Search for the thickness of a film with (001) faces at which Co (fcc) reaches a given density of states near the Fermi level

The search looks for the thickness of a film with (001) faces that brings the density of states near the Fermi level of Co (fcc) to 1.22 states/eV per atom within 0.02 states/eV per atom, using PBEsol calculations in VASP. Only the settings 5.2, 6.9, 8.7 and 10.4 Å are available for runs.

A first run at 8.7 Å yields 1.18 states/eV per atom. The result lies below the target, and a single run gives no direction. The run at 5.2 Å gives 1.52 states/eV per atom.

With the target between the results at 5.2 Å and 8.7 Å, the run at 6.9 Å gives 1.23 states/eV per atom. This meets the target 1.22 states/eV per atom within the tolerance. The search ends here, after three runs.